Among 11 crystals that contain boron, which one has a minimum direct gap of 1.4 eV, within 0.2 eV? To answer this, we calculate the minimum direct gap with r2SCAN in GPAW, one candidate after another.

Each candidate's formation energy is available from earlier calculations. These values appear in the table that follows.

| candidate | formation energy (eV/atom) |
|---|---|
| MgSnB2O6 (R-3) | -2.516 |
| B3AsN2 (Imm2) | -0.276 |
| ScAl2B5N8 (Cm) | -0.973 |
| Ga2BP3 (P3m1) | -0.258 |
| CaSnB2O6 (R-3) | -2.630 |
| B2SbAs (P-4m2) | 0.158 |
| GaBAs2 (R3m) | -0.052 |
| In2BN3 (P6_3mc) | 0.130 |
| AlB3PN3 (Cm) | -0.712 |
| Ba2CaB2O6 (R-3m) | -3.071 |
| Al2BN3 (P6_3mc) | -1.199 |

We draw on earlier results for crystals that contain boron. In these, a higher formation energy usually comes with a smaller minimum direct gap. The search is guided accordingly. First, Ba2CaB2O6 is calculated. Its minimum direct gap is 5.0 eV. The result lies above the target. We therefore turn to a crystal with a higher formation energy: Al2BN3, at -1.199 eV/atom. Its value is 5.2 eV. Against expectation, Al2BN3 moved away from the target. The formation energy is a useful guide, but not a complete one. We proceed. The next candidate is In2BN3, selected for its higher formation energy of 0.130 eV/atom, since the previous value was too high. Its result is 0.7 eV. Drawing a straight line through the last two points, we expect the target at a formation energy of roughly -0.077 eV/atom. We take GaBAs2 (-0.052 eV/atom), the nearest remaining. The result is 0.6 eV. The result for GaBAs2 moved away from the target, against the rule of thumb. The formation energy is not all that counts. The search continues. A lower formation energy should raise the result. Candidate AlB3PN3 (-0.712 eV/atom) gives 1.3 eV. With this result the target is met. The search ends here.